Here we search among crystals. There are 15 films that contain aluminium to choose from. We want an ionisation energy of 5.76 eV (within 0.07 eV). Each calculation uses GPAW 26.7.0 with PBE and covers one candidate.

Earlier calculations give the band gap of each candidate. They are listed below.

| candidate | crystal structure | film | band gap (eV) |
|---|---|---|---|
| Al2GaAs2P(010) | Cm | 6.0 Å | 0.4 |
| AlIn2SbAs2(100) | Imm2 | 6.5 Å | 0.3 |
| Al2PN(11-20) | R3m | 6.9 Å | 1.4 |
| Al4SiO8(001) | C2/m | 14.8 Å | 2.6 |
| AlInO3(100) | C2/m | 12.8 Å | 2.4 |
| AlGa2SbAs2(11-20) | P3m1 | 8.3 Å | 0.9 |
| Al4As3P(010) | Cm | 4.0 Å | 2.0 |
| AlCuH4(100) | Cmmm | 5.9 Å | 0.6 |
| AlSb(110) | zinc blende | 13.2 Å | 0.7 |
| AlGaSbAs(11-20) | R3m | 6.4 Å | 0.2 |
| AlGaS3(100) | C2/m | 7.6 Å | 1.3 |
| AlWN2(11-20) | P3m1 | 6.0 Å | 0.3 |
| Al3PN2(110) | Cmc2_1 | 10.1 Å | 2.2 |
| AlBAs2(110) | C2/m | 3.5 Å | 0.3 |
| AlIn2As2P(11-20) | P3m1 | 8.4 Å | 1.2 |

For films that contain aluminium, past results show a trend. When the band gap is larger, the ionisation energy is mostly higher as well. We let this guide the search.

1. Candidate one is AlGa2SbAs2(11-20), with a result of 4.91 eV.
2. Since the value is too low, a crystal with a larger band gap is chosen next. This is Al4As3P(010), with 2.0 eV, and it gives 5.73 eV.

This crystal meets the target, 5.76 eV, and we stop after two runs.